## Which of the crystals of space group Pnnm reaches a chosen net spin moment per atom

This section searches 8 crystals of space group Pnnm for a net spin moment per atom of 1.5 μB, with a tolerance of 0.1 μB. We compute the net spin moment per atom of one candidate after another with PBE+U in VASP. For each candidate, the volume per atom is already known from previous calculations. The table collects these values.

```
candidate  volume per atom (Å³)
Mn2CoB2O6                 10.52
K3ScCo2O6                 17.36
V3InO8                    13.52
Gd3Au7Pt4                 20.74
EuFe4Sn2                  18.53
K3MnB2O6                  16.00
MnHg4B2O6                 16.17
Mn3B2O6                   10.83
```

For crystals of space group Pnnm, previous results indicate that volume per atom and net spin moment per atom mostly rise together, so that a larger volume per atom points to a larger net spin moment per atom. This serves as a guide in the search. The first candidate is Mn3B2O6, and its net spin moment per atom comes out as 0.0 μB. This result is too low, so we turn to a crystal with a larger volume per atom: Gd3Au7Pt4, whose volume per atom is 20.74 Å³. It gives 1.5 μB. This crystal matches the target 1.5 μB and ends the search after two runs.